# Search over biaxial strain in the (010) plane for a set minimum direct gap of Al2GaInO6 (Cm)

Target: a minimum direct gap of 2.777 eV for Al2GaInO6 (Cm), within 0.010 eV. To get there, the biaxial strain in the (010) plane is changed and each run is calculated in SIESTA with LDA. The available settings are -1.5, -0.75, 0, +0.75 and +1.5 %, and no others can be run.

First run at -0.75 %: 2.915 eV.

Too high so far, and one run does not show which way to go. A second run at 0 % gives 2.854 eV.

Drawing a straight line through the two latest results points to roughly +0.95 %. At +0.75 %, the nearest setting, the value is 2.780 eV.

This meets the target of 2.777 eV. Search ends.